For W (bcc), the pressure giving a volume per atom of 15.547 Å³ within 0.030 Å³ is searched for, using PBE as implemented in Quantum ESPRESSO. The settings considered here are restricted to 0, 4, 8 and 12 GPa.

At 0 GPa, a value of 16.122 Å³ is obtained. It is known that pressure lowers the volume per atom. With the current value too high, the calculation was therefore repeated at 8 GPa, which yielded 15.721 Å³. A linear estimate from the last two runs places the target near 11.5 GPa. The closest setting available is 12 GPa, and it yields 15.540 Å³. The target of 15.547 Å³ is thus reached at 12 GPa, with 15.540 Å³.